This report tracks a search among 10 crystals of four elements for a longitudinal speed of sound of 8.055 km/s within 0.100 km/s, using PET-OMat-S in UPET, one candidate per run.

The table lists the volume per atom of each candidate as obtained in earlier calculations.

| candidate | volume per atom (Å³) |
|---|---|
| ZrNbSiB (R3m) | 15.724 |
| Zr2HfTiN4 (P4/mmm) | 11.482 |
| MgZnCd2Te4 (Ama2) | 34.123 |
| Co3IrSi3Ge (R3) | 12.005 |
| Ta2MnFeO8 (Cm) | 13.212 |
| HfVCN (P4/mmm) | 10.776 |
| LaScBi2O6 (R3) | 15.923 |
| Zr3Ti3SiGe2 (P-62m) | 18.056 |
| AlGa4Sb3P2 (R3m) | 26.368 |
| ZrTiVN3 (P3m1) | 10.189 |

Among crystals of four elements, a larger volume per atom has mostly gone with a lower longitudinal speed of sound in earlier results, and the choice follows this.

The first candidate is Co3IrSi3Ge, with a longitudinal speed of sound of 5.867 km/s.

Since the value is too low, we pick HfVCN, whose volume per atom is smaller at 10.776 Å³. The result is 7.048 km/s.

Below target. The next candidate, ZrTiVN3, has a smaller volume per atom of 10.189 Å³ and gives 8.098 km/s.

This crystal fits the target within tolerance, so the search stops here.